**Tuning the density of Si2GeSn (Cm) through the strain along [100] under uniaxial stress**

This part of the report searches for the strain along [100] under uniaxial stress that gives Si2GeSn (Cm) a density of 4.455 g/cm³, within 0.004 g/cm³, based on calculations with LDA in VASP 6.6.1. Only the settings -3.6, -2.4, -1.2 and 0 % were available for the runs.

At 0 %, the first calculation gives 4.373 g/cm³.

It is known that stretching a crystal usually lowers its density. As the current value was too low, this pointed towards −1.2 %, and that run returned 4.399 g/cm³.

A linear estimate from the last two runs puts the target near −3.8 %, so I chose the nearest available setting, −3.6 %, where the result is 4.455 g/cm³.

This is close enough to the target of 4.455 g/cm³, so the search ended after three runs.